## Finding a target density among crystals that contain carbon

This memo tracks a search through 9 crystals that contain carbon for a density of 6.57 g/cm³, within 0.20 g/cm³. Each candidate is run separately with PBEsol in Quantum ESPRESSO 7.5.

Here is the known mean atomic mass for every candidate.

\begin{tabular}{lrr}
\hline
candidate & structure & mean atomic mass (u) \\
\hline
Sn7C & P-43m & 105.4 \\
Li2Mg2CO & R3m & 15.1 \\
TiSiC & I-4m2 & 29.3 \\
Mg2Sc2GaInC4 & I-42m & 37.1 \\
Si2C3 & Imma & 18.4 \\
Si2Sn5C & P3m1 & 82.7 \\
Zr4Sn2CN & P-3m1 & 78.5 \\
GeSn4C3 & P-43m & 72.9 \\
Hf2Ta3C5 & R-3m & 96.0 \\
\hline
\end{tabular}

Among crystals that contain carbon, those with a higher mean atomic mass mostly have a higher density as well, judging by earlier results. That shapes which candidate we try.

The first candidate is Hf2Ta3C5, and its density comes out at 13.96 g/cm³. That is too high, so we move to a crystal with a lower mean atomic mass: Si2C3, at 18.4 u. It gives 3.30 g/cm³. A linear estimate from the last two points lands at about 42.2 u for mean atomic mass. The closest remaining candidate is Mg2Sc2GaInC4 (37.1 u), which gives 4.09 g/cm³. That is too low, so we move to a crystal with a higher mean atomic mass: GeSn4C3, at 72.9 u. It gives 6.49 g/cm³. So this is the one, and the search ends here.